### Formation energy of Ga5InN6 (Pm) as a function of share of Ga replaced by Al

This section describes a search for the share of Ga replaced by Al that brings the formation energy of Ga5InN6 (Pm) to -0.96 eV/atom, within a tolerance of 0.04 eV/atom. All runs used PBE in CP2K 2026.2. The setting can take only the values 0, 40, 60, 80 and 100 %, and no other values were available for the calculations.

At 100 %, the first calculation yields -1.12 eV/atom. Because the first run was made at an extreme setting and its value came out too low, the search can move in one direction only. With 60 %, the result is -0.82 eV/atom. The linear estimate based on the last two runs is about 79 %. At 80 %, the nearest setting available, the result is -0.97 eV/atom. This is within the tolerance of the target, and the search ends here.